# Finding the strain along [1-100] under uniaxial stress that gives Cu3Ag3Sn2 (P-6m2) the wanted transverse strain

The task here is to find the strain along [1-100] under uniaxial stress at which Cu3Ag3Sn2 (P-6m2) has a transverse strain of -0.7 %, allowing 0.1 % either way. The calculations use r2SCAN in VASP 6.6.1. The settings at which I am able to carry out runs are -2.4, -1.2, +1.2 and +2.4 %.

I start with a run at +1.2 % and obtain -0.4 %. My result is too high at this point. Since a crystal that is stretched in one direction usually shrinks across it, the next setting should be +2.4 %. It gives -0.7 %. That is close enough to the target of -0.7 %, and I stop after two runs.